For Ga3In5Sb5P3 (Pm), the share of Ga replaced by Al giving a formation energy of -0.106 eV/atom within 0.002 eV/atom is searched for, using PBEsol as implemented in Quantum ESPRESSO. The settings considered here are restricted to 0, 33.3, 66.7 and 100 %.

The search is begun at 66.7 %, where -0.113 eV/atom is found. The value is too low. To determine which way the setting should be changed, a further run is performed at 100 %, which gives -0.126 eV/atom. A straight line through the last two runs reaches the target at about 49 %. The nearest available setting, 33.3 %, gives -0.105 eV/atom. The result is therefore sufficiently close to the target of -0.106 eV/atom, and no further runs were needed.